The aim is to identify which of 15 films with (11-20) faces has an electron affinity of 3.70 eV, within 0.06 eV. The electron affinity is calculated for one candidate at a time with PBEsol in GPAW 26.7.0. All structures were relaxed beforehand with PBE, and these geometries were kept for the present calculations. The following values of band gap were taken from earlier calculations on the candidates.

```
candidate,crystal structure,film,band gap (eV)
ZnCdTeSe(11-20),P3m1,8.7 Å,1.464
ZnCdO2(11-20),P3m1,6.9 Å,0.901
AlGaInP3(11-20),P3m1,6.0 Å,0.630
ZnSe(11-20),wurtzite,8.1 Å,2.017
GaInSbP(11-20),R3m,4.3 Å,1.583
Sn3Te2Se(11-20),P-3m1,4.5 Å,1.058
AlBPN(11-20),P3m1,9.5 Å,1.569
AlN(11-20),wurtzite,7.8 Å,2.684
GaInBiAs(11-20),R3m,4.5 Å,1.088
Zn2CdTe3(11-20),P3m1,8.9 Å,1.594
GaInN2(11-20),–,"7 Å, Ga at the surface",0.819
GaAuTe2(11-20),R3m,4.5 Å,1.521
ZnS(11-20),wurtzite,7.7 Å,2.564
Al2GaSb2As(11-20),P3m1,4.3 Å,1.551
SnPbTeSe(11-20),R3m,4.5 Å,1.193
```

The choice of candidates is guided by earlier results for films with (11-20) faces, in which a larger band gap mostly goes with a smaller electron affinity.

Starting with GaInN2(11-20), a value of 4.92 eV was obtained.

To bring the value down, the search moved to a larger band gap: ZnSe(11-20), with 2.017 eV, gave 3.89 eV.

As the last result is too high, ZnS(11-20), with a larger band gap (2.564 eV), was calculated next and gave 3.69 eV.

The value falls within the tolerance, so the search was stopped at this crystal.